### Searching crystals of three elements for a target maximum zone-centre phonon frequency without LO shift

This search looks among 11 crystals of three elements for one whose maximum zone-centre phonon frequency without LO shift equals 662.76 cm⁻¹, within 20.00 cm⁻¹. Candidates are calculated one after the other with SevenNet-0 in SevenNet 0.13.0.

Previous calculations have determined the mean nearest-neighbour distance of each candidate. These values are collected in the table below.

```json
[
  {"candidate": "Fe2NiCu2 (Immm)", "mean nearest-neighbour distance (Å)": 2.457},
  {"candidate": "TiAlCu (half-Heusler)", "mean nearest-neighbour distance (Å)": 2.516},
  {"candidate": "Mg3SnO4 (Pm-3m)", "mean nearest-neighbour distance (Å)": 2.291},
  {"candidate": "Pt4Si3Ge (Pmc2_1)", "mean nearest-neighbour distance (Å)": 2.426},
  {"candidate": "AlGa4As5 (Imm2)", "mean nearest-neighbour distance (Å)": 2.483},
  {"candidate": "GaIn3P4 (P-43m)", "mean nearest-neighbour distance (Å)": 2.478},
  {"candidate": "Zn4Te3Se (Pm-3m)", "mean nearest-neighbour distance (Å)": 2.836},
  {"candidate": "Sc6AlN7 (C2/m)", "mean nearest-neighbour distance (Å)": 2.197},
  {"candidate": "HfMo3N4 (P2/m)", "mean nearest-neighbour distance (Å)": 2.189},
  {"candidate": "FeNi2Pt12 (I4/m)", "mean nearest-neighbour distance (Å)": 2.707},
  {"candidate": "Zr7VN8 (P-3m1)", "mean nearest-neighbour distance (Å)": 2.289}
]
```

The choice of candidates is guided by earlier results for crystals of three elements: there, a larger mean nearest-neighbour distance mostly comes with a lower maximum zone-centre phonon frequency without LO shift.

Starting with GaIn3P4, the calculated maximum zone-centre phonon frequency without LO shift is 310.30 cm⁻¹. Because the value is too low, the search turns to HfMo3N4, which has a smaller mean nearest-neighbour distance (2.189 Å). The calculation gives 656.79 cm⁻¹. That meets the target of 662.76 cm⁻¹ within the tolerance, and the search stops after two runs.